I wanted to find out which of 9 crystals that contain thulium had a maximum atomic spin moment of 1.624 μB, within 0.007 μB. The candidates were calculated one at a time with r2SCAN in VASP.

Earlier calculations had given the volume per atom for each candidate, as shown in the following table.

```
candidate              volume per atom (Å³)
TmNiBi (half-Heusler)                 22.25
TmNiAs (half-Heusler)                 18.18
TmAl3 (Cu3Au type)                    18.50
TmNiP (half-Heusler)                  16.96
TmP (rock salt)                       22.11
TmNiSb (half-Heusler)                 20.83
TmHg (CsCl type)                      25.09
TmAs (rock salt)                      24.18
TmSb (rock salt)                      29.90
```

The choice was guided by earlier results for crystals that contain thulium, in which a larger volume per atom was mostly found together with a smaller maximum atomic spin moment. For the first candidate, TmNiAs, the maximum atomic spin moment was 1.681 μB. Because the result was too high, the search turned to a larger volume per atom. TmNiSb, with a volume per atom of 20.83 Å³, gave 1.653 μB. From a straight line through the last two results, the target corresponded to a volume per atom of about 23.57 Å³. Among the candidates left, TmAs was nearest at 24.18 Å³. Its result was 1.627 μB. This matched the target of 1.624 μB, and the search was stopped.